Here we look for a crystal with a formation energy of −2.346 eV/atom, within 0.100 eV/atom, among 16 crystals that contain titanium. One candidate at a time is calculated with PBEsol using GPAW 26.7.0. The table below collects the mean nearest-neighbour distance for all candidates, known from earlier calculations.

```
candidate             mean nearest-neighbour distance (Å)
MgTiAl2O6 (R-3)                                      1.88
HfTiPb2O6 (Fm-3m)                                    2.14
ZrTiTaN3 (P3m1)                                      2.17
ZrTiH2 (Pmmm)                                        1.90
CdTiO3 (Imma)                                        2.00
Sc2Ti2S7 (C2/m)                                      2.33
ZrHf2TiSe8 (I-42m)                                   2.55
TiS (WC type)                                        2.45
TiSnTe4 (Imma)                                       2.79
Ba3Ti2NbO9 (Cmmm)                                    2.16
TiVSi (half-Heusler)                                 2.57
Ti6GaAs (P-6m2)                                      2.76
TiMoS5 (Pmn2_1)                                      2.22
Ti2TaWSi4 (Pmm2)                                     2.61
TiAl5Ir (P4/mmm)                                     2.58
Ti2RuMo (P4/mmm)                                     2.66
```

For crystals that contain titanium, earlier results show a common pattern: when the mean nearest-neighbour distance is larger, the formation energy is mostly higher as well. Let's use that to pick candidates.

We begin with TiAl5Ir. Its calculated formation energy is −0.524 eV/atom. The value lies above the target. A crystal with a smaller mean nearest-neighbour distance is therefore next: CdTiO3, whose mean nearest-neighbour distance is 2.00 Å. It gives −2.287 eV/atom. This crystal matches the target, which ends the search after two runs.